Here we search for the pressure that gives GaAs (wurtzite) a lattice parameter a of 4.031 Å, within 0.006 Å, using GFN1-xTB in tblite. The choice is limited to 0, 1.5, 3, 4.5 and 6 GPa, the only settings at which runs can be made.

The search begins at 0 GPa, which gives 4.069 Å.

The current value is too high. Since pressure usually shortens the lattice parameters, we choose 1.5 GPa, and the result is 4.032 Å.

The result is within the tolerance, so no more runs are needed. The search took two runs.